Which share of Si replaced by Ge gives Si (diamond) a bulk modulus of 93.9 GPa, allowing 1.0 GPa? The answer comes from calculations with PBEsol, run in GPAW 26.7.0. Runs can only be done at 0, 25, 50, 87.5 and 100 %. Nothing in between is available.

A first run at 25 % gives a value of 87.7 GPa. The first value lies below the target. Which way to move is not yet known, so a second run follows at 87.5 %, with 71.8 GPa.

Joining the last two results by a straight line gives about 1 % for the target. At 0 %, the nearest setting, the result is 93.6 GPa. This lies within the tolerance, and the search ends.